We have 8 crystals that contain copper. We want one with a transverse speed of sound of 2.1 km/s, give or take 0.1 km/s. Each candidate is calculated in turn, using PET-OMat-S in UPET 0.3.1.

The table below lists the volume per atom for each candidate. These values come from earlier calculations.

<table>
<tr><th>candidate</th><th>structure</th><th>volume per atom (Å³)</th></tr>
<tr><td>AlIn2Cu3O6</td><td>C2/m</td><td>12.8</td></tr>
<tr><td>CuPd2Sn</td><td>P4/mmm</td><td>15.8</td></tr>
<tr><td>Ti2CoCu</td><td>Pm</td><td>13.7</td></tr>
<tr><td>NiCuAg4Sn2</td><td>Pm</td><td>17.5</td></tr>
<tr><td>TiAlCu6</td><td>Pmm2</td><td>12.6</td></tr>
<tr><td>Mn3CuAg2</td><td>P3m1</td><td>14.7</td></tr>
<tr><td>Ac4CuHgGe2</td><td>R-3m</td><td>29.9</td></tr>
<tr><td>Al4Co2CuRu</td><td>I4/mmm</td><td>12.5</td></tr>
</table>

Among crystals that contain copper, a larger volume per atom mostly goes with a lower transverse speed of sound. This guides our choice.

1. First up: Ac4CuHgGe2. We get a transverse speed of sound of 1.3 km/s.
2. With the result below the target, the search moved to CuPd2Sn, whose volume per atom is smaller at 15.8 Å³, and obtained 2.1 km/s.

That is our crystal. In total we made two runs.